At which biaxial strain in the (001) plane does the minimum direct gap of SrO (rock salt) reach 3.278 eV, to within 0.010 eV? We answer this with PBEsol calculations in Quantum ESPRESSO 7.5. Runs are possible only at the following settings: -3, -2, -1 and 0 %.

Starting at -1 %, we get 3.207 eV.

Too low so far, and with one point the direction is unknown. The run at 0 % gives 3.274 eV.

That is close enough to the target of 3.278 eV, and the search stops.